I used WC in SIESTA 5.4.2 to find which of 11 crystals of space group Cm reaches a density of 4.317 g/cm³. The tolerance was 0.050 g/cm³, and each run covered one candidate. The candidates and their known mean atomic mass:

```json
[
  {"candidate": "ScAlIn2N4", "mean atomic mass (u)": 44.70},
  {"candidate": "AlGa3Bi3P", "mean atomic mass (u)": 111.76},
  {"candidate": "Al3Ga2InAs5P", "mean atomic mass (u)": 61.73},
  {"candidate": "TaNbAl2O8", "mean atomic mass (u)": 37.98},
  {"candidate": "GaIn5Sb5P", "mean atomic mass (u)": 106.97},
  {"candidate": "AlGa3As3P", "mean atomic mass (u)": 61.49},
  {"candidate": "Al2Ga3InAs6", "mean atomic mass (u)": 68.96},
  {"candidate": "Al3GaO6", "mean atomic mass (u)": 24.67},
  {"candidate": "AlGa3Sb3P", "mean atomic mass (u)": 79.05},
  {"candidate": "GaIn5Sb4AsP", "mean atomic mass (u)": 103.06},
  {"candidate": "Sc5InN6", "mean atomic mass (u)": 35.30}
]
```

Earlier results tell us something about crystals of space group Cm. When the mean atomic mass is higher, the density is mostly higher too. I relied on that.

TaNbAl2O8 came first. Its density is 5.318 g/cm³.

The result is above the target. I moved to a crystal with a lower mean atomic mass, Al3GaO6 with 24.67 u. It comes out at 4.163 g/cm³.

A straight line through the last two points suggests a mean atomic mass of about 26.44 u. So I took Sc5InN6, at 35.30 u, the closest remaining match. That gives 4.342 g/cm³.

That matches the target of 4.317 g/cm³. The search ends with this crystal, after three runs.